**Selecting from films that contain boron by electron affinity**

We search 10 films that contain boron for an electron affinity of 5.228 eV. The tolerance is 0.050 eV. Candidates are calculated one after the other with PBE in GPAW 26.7.0.

Earlier calculations give the band gap of each candidate:

```
candidate          crystal structure                   film  band gap (eV)
B2AsN(010)                        Cm                  5.6 Å           1.18
InBP2(11-20)                    P3m1                  3.7 Å           0.89
Cs3Na6B3S2O7(100)                  –  9 Å, S at the surface           1.66
BAs(110)                 zinc blende                 20.4 Å           0.31
GaBSb2(11-20)                    R3m                  4.1 Å           0.91
B2PN(11-20)                     P3m1                  4.3 Å           0.19
AlBPN(11-20)                    P3m1                  6.3 Å           1.91
B3AsN2(100)                     Imm2                  8.6 Å           1.53
AlInBAs3(11-20)                 P3m1                  5.9 Å           0.26
B6As2PN3(10-10)                 P31m                  8.9 Å           0.35
```

Earlier results for films that contain boron show that a larger band gap mostly goes with a smaller electron affinity. This guides the choice. A first calculation, for B2AsN(010), gives 4.077 eV. Below the target, the search moves to a smaller band gap and takes BAs(110) (0.31 eV). This gives 4.762 eV. Since the value is too low, we try B2PN(11-20). Its band gap of 0.19 eV is smaller. The result is 5.229 eV. This crystal matches the target of 5.228 eV. No further candidates are needed.